## CaC2 (I4/mmm): adjusting biaxial strain in the (100) plane to obtain a required maximum zone-centre phonon frequency without LO shift

The maximum zone-centre phonon frequency without LO shift of CaC2 (I4/mmm) is to be brought to 1857 cm⁻¹, within 1 cm⁻¹, by adjusting the biaxial strain in the (100) plane. All runs use PBEsol in Quantum ESPRESSO 7.5. Only the settings 0, +0.8, +1.6 and +2.4 % are accessible to the calculations.

The run at 0 % returns 1876 cm⁻¹. An extreme setting was used for the first run, and the resulting value exceeded the target. The remaining settings all lie on one side of it. Of these, +0.8 % came next and gave 1869 cm⁻¹. The straight line through the previous two results meets the target at about +2.17 %. Taking the nearest available setting, +2.4 %, the value obtained is 1856 cm⁻¹. The target is thereby reached within the tolerance, which ends the search after a total of three runs.

The runs described above are collected in the table that follows, ordered as they were performed.

| strain (%) | max. phonon at Γ, no LO shift (cm⁻¹) |
|---|---|
| 0 | 1876 |
| 0.8 | 1869 |
| 2.4 | 1856 |